Calculations with MACE-MPA-0, run in MACE 0.3.16, are made one candidate at a time to find which of 12 crystals that contain hafnium reaches a formation energy of -3.56 eV/atom, within 0.10 eV/atom. For each candidate, the mean nearest-neighbour distance is already available from earlier calculations.

| candidate | mean nearest-neighbour distance (Å) |
|---|---|
| KHf2BiO6 (C2/m) | 2.100 |
| Sr2HfTaO6 (C2/m) | 2.156 |
| ZrHfTiNbO8 (Pmmm) | 2.051 |
| HfTaC2 (R-3m) | 2.260 |
| HfGe3O8 (I4/mmm) | 2.106 |
| Hf4Zn3SnO12 (Im-3) | 2.114 |
| BaSr3Hf4O12 (Im-3m) | 2.249 |
| ScHfAlGa (Imma) | 2.951 |
| MgSc2HfO6 (R3) | 2.061 |
| Hf2NbCr2N5 (R3m) | 2.157 |
| ZrHfNb2N4 (Pmmm) | 2.221 |
| HfNi2 (cubic Laves) | 2.592 |

Among crystals that contain hafnium, a larger mean nearest-neighbour distance mostly goes with a higher formation energy, according to earlier results. The search uses this to choose the next candidate.

First in line is HfGe3O8, with a calculated value of -1.79 eV/atom. The result lies above the target. The next candidate therefore has a smaller mean nearest-neighbour distance: MgSc2HfO6, at 2.061 Å, which gives -3.50 eV/atom. The result is close enough to -3.56 eV/atom, so this crystal is the one the search was looking for.